Using PBEsol in CP2K, we look for the strain along [100] under uniaxial stress that gives Ta2O5 (Cmmm) a minimum direct gap of 2.699 eV, within 0.006 eV. We are restricted to the settings 0, +1.5, +3 and +4.5 %, since these are the only ones for which calculations can be run.

The first run, at 0 %, gives 2.821 eV. The first run used a setting at one end of the available range, and its value came out too high. Only the settings on one side of it therefore remain, and the next is +1.5 %, which gives 2.773 eV.

By a linear estimate from the two latest runs the target lies at about +3.8 %, so the next run is made at +4.5 %, the nearest setting available. It gives 2.697 eV. This is close enough to the target, and no further run is needed.